### Adjusting the biaxial strain in the (100) plane to set the mean nearest-neighbour distance of AlB2N3 (I-4m2)

The aim was to find the biaxial strain in the (100) plane that brings the mean nearest-neighbour distance of AlB2N3 (I-4m2) to 1.6511 Å, within a tolerance of 0.0010 Å, on the basis of PET-OMat-S calculations carried out in UPET 0.3.1. Runs can be carried out only at -1, -0.5, 0, +0.5 and +1 %, with no intermediate settings.

We began at -1 %, which yields 1.6416 Å. It is known that stretching a crystal usually moves its atoms apart. As the value reached so far is too low, the search moves to the side this points to, where -0.5 % gives 1.6476 Å. From a straight line through the last two points, the target should lie at roughly -0.21 %. The run at 0 %, the nearest setting available, yields 1.6533 Å. Although the target of 1.6511 Å falls between the results for -0.5 % and 0 %, which are neighbours among the available settings, neither lies within the tolerance. We therefore report 0 % as the closest setting, with 1.6533 Å. A straight line through the two results crosses the target at about -0.19 %.